**Screening crystals that contain indium for a set transverse speed of sound**

The task is to find, among 12 crystals that contain indium, a crystal with a transverse speed of sound of 4.8 km/s give or take 0.1 km/s. We work through the candidates one by one, using PBEsol in the unnamed code. Earlier calculations provide the volume per atom of every candidate, as listed here.

| candidate | structure | volume per atom (Å³) |
|---|---|---|
| In2Ag2S3O | Pm | 19.974 |
| Sc2InN3 | I4/mmm | 11.648 |
| In2SbAs | Pmm2 | 31.295 |
| ScIn3C3 | P6_3/mmc | 15.156 |
| GaIn2AsP2 | Cm | 24.360 |
| Ga7In | I4/mmm | 18.815 |
| Ga2In5N7 | R3m | 14.310 |
| TiIn3C3 | P6_3/mmc | 15.002 |
| LuIn3C3 | P6_3/mmc | 15.655 |
| In2BAsP2 | Cm | 20.641 |
| LiInSe2 | I4_1/amd | 21.463 |
| AlInPt6 | P4/mmm | 15.234 |

Earlier results show that, for crystals that contain indium, the transverse speed of sound is mostly lower where the volume per atom is larger. This is the rule we use to pick candidates.

Starting with In2Ag2S3O, we find a transverse speed of sound of 2.0 km/s. The value lies below the target, so we turn to Sc2InN3, whose volume per atom of 11.648 Å³ is smaller. It comes out at 4.7 km/s. That makes this crystal the one we wanted, and the search is done.